### Tuning the electron affinity of BiSbTe2Se (single layer) by strain along the line at right angles to a shortest lattice vector under uniaxial stress

The question is which strain along the line at right angles to a shortest lattice vector under uniaxial stress gives BiSbTe2Se (single layer) an electron affinity of 4.54 eV, allowing 0.02 eV. It is settled by r2SCAN calculations in VASP. The data cover the settings 0, +1.5, +3 and +4.5 % and no others.

At +4.5 %, the starting point, the result is 4.82 eV. Too high a value at the very first setting, which lies at one end of the range, leaves settings on one side only. Of these, +1.5 % is tried next and gives 4.55 eV. With that, the result lies within the tolerance, and the search stops after two runs.